**Screening films with (010) faces for a given ionisation energy**

Which of 15 films with (010) faces has an ionisation energy of 4.8 eV, within 0.1 eV? We answer this by calculating the ionisation energy of one candidate after another with PBEsol in VASP 6.6.1.

The following table lists the band gap of the candidates, taken from earlier calculations.

```
candidate        crystal structure                    film  band gap (eV)
Ge5Te4S(010)                    Cm                   6.1 Å            0.4
ZnCdO2(010)                     Cm                   6.8 Å            0.9
ZrHfO4(010)                 P2_1/c                   9.7 Å            4.1
MgZn2Te2Se(010)               Imm2                   4.3 Å            1.8
V2O5(010)                        –  12 Å, O at the surface            1.2
InAlN2(010)                 Pmc2_1                  17.3 Å            1.0
Li2TaNbO6(010)                Amm2                   9.8 Å            3.1
ZnWO4(010)                    P2/c                  11.4 Å            3.0
AgBi2S3Cl(010)              P2_1/m                   4.0 Å            1.5
RbHfAgTe3(010)              P2_1/m                   8.3 Å            1.2
HfPt2TeSe5(010)                 Cm                   3.8 Å            0.5
AlB3PN3(010)                    Cm                   7.0 Å            0.9
Mg4ZnO5(010)                  Immm                   6.3 Å            2.7
Al2In2AsN3(010)                 Cm                   8.8 Å            0.6
Li2Ga2Se3S(010)                 Cm                   7.9 Å            1.4
```

The choice of candidates follows a trend from earlier results for films with (010) faces: a larger band gap mostly comes with a higher ionisation energy. The first candidate is Mg4ZnO5(010), with a calculated ionisation energy of 5.0 eV. Since the result exceeds the target, the next candidate has a smaller band gap. This is MgZn2Te2Se(010) (1.8 eV), which gives 5.4 eV. Contrary to the rule of thumb, MgZn2Te2Se(010) moved the result away from the target. The band gap thus does not determine the outcome alone, and the search goes on. Being above the target, the result calls for a smaller band gap. The next candidate, V2O5(010) at 1.2 eV, gives 6.7 eV. Against the rule of thumb, V2O5(010) leads away from the target, indicating that the band gap alone does not decide the result. We continue the search. To lower the result, we select Ge5Te4S(010), with a smaller band gap of 0.4 eV. Its value is 4.8 eV. With a result matching 4.8 eV, this crystal is the one sought, identified after four runs.